The task was to find the biaxial strain in the (001) plane that brought the density of states near the Fermi level of RuO2 (rutile) to 0.620 states/eV per atom, within 0.010 states/eV per atom. Calculations were done with PBEsol in the unnamed plane-wave code. The available runs covered -3, -1.5, 0, +1.5 and +3 % and no other settings.

A first run at 0 % gave 0.559 states/eV per atom. As the value was too low and the direction unclear, we made a second run at +3 %. The result was 0.756 states/eV per atom. A linear estimate from the last two runs put the target near +0.9 %, so we ran at +1.5 %, the closest setting available. It gave 0.622 states/eV per atom. That result lay close enough to the target of 0.620 states/eV per atom, so no further runs were made.